At which biaxial strain in the (0001) plane does the in-plane stress of MnZnSeS (P3m1) come to 1.57 GPa? The answer is found by calculations with PBE in GPAW. A deviation of up to 0.20 GPa is accepted. Runs are possible only at the following settings: -1.6, -0.8, +0.8 and +1.6 %.

The first run is at -0.8 %. It gives -0.80 GPa.

The value so far is too low. Since more stretching needs more tensile stress, the next setting is taken from the side this points to. That setting is +1.6 %. It gives 1.52 GPa.

The result matches the target of 1.57 GPa within the tolerance. No further runs are needed.